**Tuning the mean nearest-neighbour distance of KTaO3 (cubic perovskite) by strain along [111] under uniaxial stress**

We want to find the strain along [111] under uniaxial stress at which the mean nearest-neighbour distance of KTaO3 (cubic perovskite) reaches 2.1567 Å, within 0.0020 Å. To answer this, we run calculations with PBE in SIESTA 5.4.2. Only the settings -4.5, -3, -1.5 and 0 % are open to us for calculations.

We start at 0 % and obtain 2.1775 Å. The current value is too high, and stretching a crystal usually moves its atoms apart. The next setting is therefore −3 %. It returns 2.1613 Å. We fit a straight line to the last two runs and find the target at roughly −3.9 %. Running at −4.5 %, the nearest available setting, gives 2.1536 Å. The target of 2.1567 Å lies between the results for −4.5 % and −3 %, two neighbouring settings, but neither result falls within the tolerance. The closest is −4.5 %, with 2.1536 Å. A straight line between the two results reaches the target at about −3.9 %.